Search of crystals of space group Pnma for a wanted mean nearest-neighbour distance

The question is which of 12 crystals of space group Pnma has a mean nearest-neighbour distance of 4.1325 Å, within 0.0600 Å. The mean nearest-neighbour distance is calculated with PBE in VASP, one candidate at a time.

Below is the mean atomic mass of each candidate, which is known in advance.

| candidate | mean atomic mass (u) |
|---|---|
| CsSrBr3 | 92.05 |
| TiNiSi | 44.88 |
| TeO3 | 43.90 |
| Cs2Mo | 120.59 |
| Bi2S3 | 102.83 |
| ZnSeO4 | 34.72 |
| Na2O | 20.66 |
| ScNiSi | 43.91 |
| Bi2Te3 | 160.15 |
| Bi2Se3 | 130.97 |
| KNaTe | 63.23 |
| Ba2Ge | 115.76 |

The choice is guided by a trend seen in earlier results for crystals of space group Pnma: a higher mean atomic mass mostly goes with a larger mean nearest-neighbour distance.

For KNaTe, the first candidate, the calculation gives 3.2921 Å.

To bring the value up, Cs2Mo is next, as its mean atomic mass is higher (120.59 u). The result is 4.1242 Å.

Close enough: this is the crystal that was wanted.